### The lattice parameter a of Ta4N5 (I4/m) as a function of share of Ta replaced by Nb

Calculations with PET-MAD-S 1.6, done in UPET 0.3.1, are used to find the share of Ta replaced by Nb at which the lattice parameter a of Ta4N5 (I4/m) comes to 6.8848 Å, within a tolerance of 0.0004 Å. For reference, the available settings are 0, 25, 50, 75 and 100 %, and no others.

The first run, at 0 %, gives 6.8889 Å.

A value above the target at the outermost setting leaves settings on one side only. The next, 50 %, yields 6.8847 Å. This falls within the tolerance, so the search is complete.